Screening crystals that contain lutetium by band gap

Here is the search for a band gap of 5.157 eV, within 0.050 eV, among 10 crystals that contain lutetium. Each candidate was calculated in turn with HSE06@PBE in GPAW 26.7.0. Before these calculations, I relaxed the structures with PBE. For guidance I had the mean atomic mass of all candidates already, as in this table.

| candidate | mean atomic mass (u) |
|---|---|
| LuYAl2O6 (R3) | 41.38 |
| LuYO3 (R-3c) | 62.37 |
| Lu2TaNbO8 (P2) | 62.65 |
| LaLuNb2O8 (C2) | 52.31 |
| LaLu2YO6 (Pm) | 67.38 |
| LuTaO4 (P-4m2) | 69.99 |
| LaLuGa2O6 (P4/mmm) | 54.93 |
| CaLu2S4 (spinel) | 74.04 |
| Lu2TaNbO8 (C2) | 62.65 |
| Lu2AlGaO6 (Cm) | 54.26 |

Earlier results for crystals that contain lutetium show that those with a higher mean atomic mass mostly have a smaller band gap, so I used that to guide the choice. LaLuNb2O8 came first and gave 5.667 eV. The value was above the target. Going to a higher mean atomic mass meant LaLuGa2O6, at 54.93 u, which gave 4.827 eV. Drawing a straight line through the last two points suggests a mean atomic mass of roughly 53.90 u. The closest remaining candidate is Lu2AlGaO6, at 54.26 u, which gave 5.152 eV. That matches the target of 5.157 eV, so the search among the crystals ended here after three runs.